Screening of films that contain selenium for a chosen value of the electron affinity

Among 9 films that contain selenium, I look for an electron affinity of 3.94 eV within 0.04 eV. Each candidate is calculated in turn with HSE06@PBE in GPAW. Before these calculations, I relaxed the crystal structures with a different method, PBEsol.

I start from the band gap values of the candidates, known from earlier calculations and collected in the following table.

| candidate | crystal structure | film | band gap (eV) |
|---|---|---|---|
| Pb2SeS(11-20) | P3m1 | 7.6 Å | 2.1 |
| Zn3Te2Se(100) | Imm2 | 8.4 Å | 2.8 |
| MgCdSeS(11-20) | P3m1 | 12.5 Å | 3.1 |
| NaBiSe2(11-20) | R3m | 7.4 Å | 2.2 |
| NaLiSb2Se4(010) | Cm | 5.7 Å | 1.1 |
| Sn3Te2Se(10-10) | P-3m1 | 15.1 Å | 0.3 |
| ZnSe2(110) | Pa-3 | 8.8 Å | 1.8 |
| CdSe(10-10) | wurtzite | 7.5 Å | 2.1 |
| ZnCd3Se4(11-20) | P3m1 | 8.4 Å | 2.5 |

For films that contain selenium, earlier results indicate that the electron affinity is mostly smaller where the band gap is larger. This guides my choice.

I begin with CdSe(10-10) and find an electron affinity of 4.11 eV. Since the value is too high, the next candidate should have a larger band gap. I take ZnCd3Se4(11-20) (2.5 eV), which yields 3.92 eV. The value agrees with 3.94 eV within the tolerance, so this crystal is the answer to the search.